Exercise: find the biaxial strain in its plane for which the mean nearest-neighbour distance of AlCl3 (single layer) equals 2.3349 Å to within 0.0010 Å. We use r2SCAN, as implemented in GPAW. Runs are possible only at the settings -2, -1, 0, +1 and +2 %.

A first calculation at 0 % yields 2.3280 Å.

We have a value that is too low. It is known that stretching a crystal usually moves its atoms apart. That points the search toward +1 %. With +1 % we obtain 2.3354 Å.

The tolerance is met. The search took two runs.